A search was made for the biaxial strain in the (001) plane at which the volume per atom of Zn3SeS2 (I-4m2) equals 20.24 Å³ to within 0.01 Å³, using r2SCAN as implemented in GPAW. Calculations are available only at -1.5, -1, -0.5 and 0 %, so the search is confined to these settings.

The search begins at −1.5 %, where the value is 20.16 Å³. It is known that stretching a crystal usually gives it more volume. As the result so far was too low, the search continued with −1 %, yielding 20.24 Å³. This is close enough to the target of 20.24 Å³, and the search ended after two runs.